## Finding the biaxial strain in the (0001) plane at which LiAlS2 (P3m1) has the required volume per atom

PET-OMat-S calculations in UPET 0.3.1 are used to find at which biaxial strain in the (0001) plane the volume per atom of LiAlS2 (P3m1) equals 19.2 Å³, within 0.1 Å³. Calculations can be carried out only at the following settings: -3, -1.5, 0, +1.5 and +3 %.

At 0 %, the first run gives 20.1 Å³. It is known that stretching a crystal usually gives it more volume. With the current value too high, the search moves to -3 %, and the run returns 19.2 Å³. The search is complete, since this value is within the tolerance.